We look among 8 films with (010) faces for one whose electron affinity equals 3.735 eV to within 0.100 eV. Each candidate in turn receives a PBE calculation in CP2K. All structures enter these calculations after a prior relaxation with PBEsol.

The following table gives, for every candidate, the band gap known from earlier calculations.

| candidate | crystal structure | film | band gap (eV) |
|---|---|---|---|
| YSc3InN5(010) | Imm2 | 9.2 Å | 0.789 |
| SiGe5(010) | Imm2 | 18.0 Å, H-capped | 0.590 |
| BaCSNCl(010) | P2_1/m | 6.9 Å | 3.779 |
| Si3GeBr(010) | – | 13 Å, H-capped, Br at the surface | 0.621 |
| LiYO2(010) | P2_1/c | 15.2 Å | 3.084 |
| CuAgSnSe3(010) | Cm | 4.1 Å | 0.616 |
| Cs2HfS3(010) | P2_1/m | 7.7 Å | 2.566 |
| AlBN2(010) | Cm | 5.3 Å | 1.976 |

The choice of the next candidate follows a trend seen in earlier results for films with (010) faces: a larger band gap mostly comes with a smaller electron affinity.

The search starts with BaCSNCl(010). Its electron affinity is 1.615 eV. We are below the target and move to AlBN2(010), whose band gap of 1.976 eV is smaller. This gives 3.013 eV. From a linear estimate through the last two points, the target requires a band gap near 1.045 eV. The nearest remaining candidate is YSc3InN5(010), at 0.789 eV, which gives 2.982 eV. Against the rule of thumb, the result for YSc3InN5(010) moves away from the target. The band gap is thus only part of the picture, and we go on. We are below the target and move to SiGe5(010), whose band gap of 0.590 eV is smaller. This gives 3.795 eV. The crystal therefore satisfies the condition, and the search stops here.